Screening of crystals of two elements by band gap

This section looks for a band gap of 3.021 eV, to within 0.090 eV, among 8 crystals of two elements. The band gap of each candidate is computed separately with r2SCANh in the unnamed plane-wave code. All calculations start from structures relaxed with r2SCAN.

The table below gives the known mean atomic mass of every candidate.

| candidate | structure | mean atomic mass (u) |
|---|---|---|
| Li2O | antifluorite | 10 |
| Si3Ge | C2/m | 39 |
| Pb3O4 | Pbam | 98 |
| Si3Sn | C2/m | 51 |
| GaAs | Pa-3 | 72 |
| TiO2 | rutile | 27 |
| GaAs | zinc blende | 72 |
| SiC | R3m | 20 |

Earlier results for crystals of two elements show that those with a higher mean atomic mass mostly have a smaller band gap. This trend guides the choice of candidates.

1. Starting with Si3Ge, the result is 1.099 eV.
2. This is too low, so a crystal with a lower mean atomic mass is next: Li2O, with a mean atomic mass of 10 u. It gives 6.591 eV.
3. Joining the last two results by a straight line gives about 29 u as the mean atomic mass for the target. TiO2, with 27 u, is nearest among those left and gives 3.074 eV.

This result lies within the tolerance, so this crystal is the one looked for.